Finding the pressure at which Ga3InSe3S (P3m1) reaches a wanted mean nearest-neighbour distance

This search targets a mean nearest-neighbour distance of 2.439 Å (within 0.003 Å) for Ga3InSe3S (P3m1), varying the pressure. All runs use MACE-MPA-0+D3(BJ) in MACE. Runs can be performed at 0, 1.5, 3, 4.5 and 6 GPa, but not at any intermediate setting.

The first calculation, at 0 GPa, yields 2.486 Å. The result so far is too high. Since pressure usually brings the atoms closer together, we move to 3 GPa, which gives 2.452 Å. Fitting a straight line to the last two runs gives about 4.1 GPa. Running at 4.5 GPa, the nearest setting, yields 2.438 Å. That result meets the target of 2.439 Å within the tolerance, and we stop after three runs.